For VSnS4 (Cmmm), the aim is to find the pressure at which the lattice parameter b comes to 8.0431 Å within 0.0090 Å. Calculations with SevenNet-0, carried out in SevenNet, settle the matter. The calculations, however, can be carried out only at the settings 0, 1.5, 3 and 6 GPa, and the answer must therefore be sought among these values.

A first calculation at 0 GPa yields 8.2122 Å. It is known that pressure usually shortens the lattice parameters. With the current value too high, this fixes the side on which the search must continue, and the run with 3 GPa returned 8.1148 Å. On a linear estimate based on the last two runs the target lies at roughly 5.2 GPa. Of the settings available, 6 GPa comes closest, and there the result is 8.0411 Å. The value is within the tolerance, so the search stops at this point.